At which biaxial strain in the (001) plane does the volume per atom of CuSiP2 (I-42d) come to 18.319 Å³, within 0.020 Å³? We answered this with PET-OMat-S calculations in UPET. Only -1.2, 0, +1.2 and +2.4 % are available as settings for the runs.

The run at 0 % gives 18.041 Å³. The current result is too low. Because stretching a crystal usually gives it more volume, the search moved to +1.2 %, which gave 18.178 Å³.

A straight line through the last two runs reaches the target at about +2.4 %. The nearest available setting is +2.4 %, which gives 18.310 Å³. The search stops here, since the result matches 18.319 Å³ within the tolerance.